Target bulk modulus: a search among crystals with the half-Heusler structure that contain tin

The aim is to find, among 13 crystals with the half-Heusler structure that contain tin, one with a bulk modulus of 134.65 GPa within 4.00 GPa. Candidates are calculated one by one using PBEsol in GPAW. For reference, the table below lists the volume per atom of every candidate, taken from earlier calculations.

<table>
<tr><th>candidate</th><th>volume per atom (Å³)</th></tr>
<tr><td>HfNiSn</td><td>18.36</td></tr>
<tr><td>LiInSn</td><td>24.71</td></tr>
<tr><td>LiAlSn</td><td>21.72</td></tr>
<tr><td>ZrPtSn</td><td>21.14</td></tr>
<tr><td>ZrPdSn</td><td>20.89</td></tr>
<tr><td>ZrNiSn</td><td>18.58</td></tr>
<tr><td>LuCdSn</td><td>25.44</td></tr>
<tr><td>MgCuSn</td><td>19.41</td></tr>
<tr><td>MgZnSn</td><td>21.33</td></tr>
<tr><td>MgAgSn</td><td>22.21</td></tr>
<tr><td>LuZnSn</td><td>22.06</td></tr>
<tr><td>TaCoSn</td><td>17.05</td></tr>
<tr><td>ScCuSn</td><td>19.35</td></tr>
</table>

The search draws on a trend seen in earlier results for crystals with the half-Heusler structure that contain tin, where a larger volume per atom mostly comes with a lower bulk modulus.

The calculation for MgCuSn, the first candidate, yields a bulk modulus of 72.73 GPa. The last result is short of the target, so the search moves to TaCoSn, which has a smaller volume per atom (17.05 Å³). It returns 181.91 GPa. A straight line through the last two results puts the target at a volume per atom of about 18.07 Å³. Of the remaining candidates, HfNiSn comes closest (18.36 Å³), and it gives 141.26 GPa. Drawing a straight line through the two most recent results points to a volume per atom near 18.57 Å³. We therefore try ZrNiSn (18.58 Å³) and obtain 135.55 GPa. This crystal meets the target of 134.65 GPa, which concludes the search after four runs.